The task is to find, among 12 crystals that contain lithium, a crystal whose band gap is 2.815 eV to within 0.200 eV. Each candidate is calculated in turn with LDA, using PySCF. The crystal structures used here had been relaxed beforehand with PBEsol.

The following table shows the known mean atomic mass of all candidates.

```
candidate       structure  mean atomic mass (u)
Li2TaNbO6             R-3                 38.37
LiMgN        half-Heusler                 15.08
KLiSe              P4/nmm                 41.67
SrLi2SiO4          P3_121                 24.20
Li2HgSiTe3S            Cm                 82.18
Li2CoSe2            P-4m2                 46.15
Li2Te        antifluorite                 47.16
Li2O         antifluorite                  9.96
Li2VSe2             P-4m2                 44.55
LiPd2Bi             Pm-3m                107.19
Li3BiS3               R3c                 46.57
Li2NbBiO6             R-3                 41.18
```

Earlier results for crystals that contain lithium show that those with a higher mean atomic mass mostly have a smaller band gap, and we use this to guide the choice of candidates.

1. The calculation for LiPd2Bi, our first candidate, yields 0.000 eV.
2. Because the value is below the target, we look for a lower mean atomic mass and take Li2Te (47.16 u). Its result is 2.938 eV.

With this result the search is over, because this crystal is the one being sought.